The aim is to find which of 10 crystals of the Cu3Au type has a heat capacity at 300 K of 24.1 J/(K·mol of atoms), within 0.1 J/(K·mol of atoms). The heat capacity at 300 K is calculated with PBEsol in Quantum ESPRESSO, one candidate at a time. Each candidate's mean atomic mass is already available, as listed below.

```
candidate  mean atomic mass (u)
CuAu3                    163.61
ScIn3                     97.35
HfIr3                    188.79
AgMo3                     98.93
Au3Rh                    173.45
Al3Cu                     36.12
TiIr3                    156.13
AuPd3                    129.06
ScRh3                     88.42
ZrIr3                    166.97
```

The choice is guided by earlier results for crystals of the Cu3Au type: where the mean atomic mass is higher, the heat capacity at 300 K is mostly higher as well. The search begins with HfIr3, at 24.8 J/(K·mol of atoms). The value is above the target. A candidate with a lower mean atomic mass, AuPd3 at 129.06 u, gives 25.4 J/(K·mol of atoms). With AuPd3, the result moved away from the target despite its mean atomic mass. The mean atomic mass is thus only a partial guide, and the search proceeds. To lower the result, Al3Cu is chosen for its lower mean atomic mass of 36.12 u. It gives 24.2 J/(K·mol of atoms). The result is within tolerance, and the search ends with this crystal after three runs.